For Mg2AsCl (P3m1), the question is which biaxial strain in the (0001) plane gives a volume per atom of 22.82 Å³ within 0.08 Å³. It is answered with PBE+D3(BJ) calculations, run in SIESTA 5.4.2. The choice is limited to -2.4, -1.2, 0, +1.2 and +2.4 %, since these are the only settings at which runs can be made.

The result of the first run, at +2.4 %, is 23.63 Å³. It is known that stretching a crystal usually gives it more volume. As the value obtained so far is too high, the search moves to +1.2 %, and the result there is 23.24 Å³. Following a straight line through the last two runs, the target lies near -0.1 %. The next run uses 0 %, the nearest setting, and gives 22.84 Å³. The target, 22.82 Å³, is reached within the tolerance, so the search ends.

Below, the same runs are summarized in a single table, ordered as they were carried out.

```
strain (%),volume per atom (Å³)
2.4,23.63
1.2,23.24
0,22.84
```